# Searching over the biaxial strain in the (0001) plane for a wanted volume per atom of AlInO3 (R3)

For AlInO3 (R3), we want to find the biaxial strain in the (0001) plane at which the volume per atom comes to 11.20 Å³, within 0.02 Å³. We answer this with calculations using PBEsol in VASP 6.6.1. Before we look for an answer, keep in mind that calculations can only be run at a fixed set of settings, namely 0, +0.75, +1.5 and +2.25 %.

We begin at 0 %. This first run gives 10.86 Å³.
The value so far is too low. We know that stretching a crystal usually gives it more volume, so the next setting should lie on the side this points to. We try +1.5 %, which gives 11.09 Å³.
A linear estimate from the last two runs puts the target at about +2.22 %. The nearest setting we can use is +2.25 %, which gives 11.21 Å³.
That result lies within the tolerance, and we can stop here. The search took three runs.